This problem asks for the pressure that brings the band gap of Na4Br3Cl (Pm-3m) to 4.307 eV, within 0.010 eV. Each run is a PBEsol calculation in Quantum ESPRESSO. Calculations can be carried out only at the following settings: 0, 0.5, 1, 1.5 and 2 GPa.

Starting at 1.5 GPa, the calculation gives 4.430 eV.
As the value exceeds the target and one point gives no direction, a second calculation is carried out at 2 GPa. It yields 4.485 eV.
A straight line through the last two runs reaches the target at about 0.38 GPa. The nearest available setting is 0.5 GPa, which gives 4.312 eV.
The result agrees with the target of 4.307 eV within the tolerance, so the search is complete after three runs.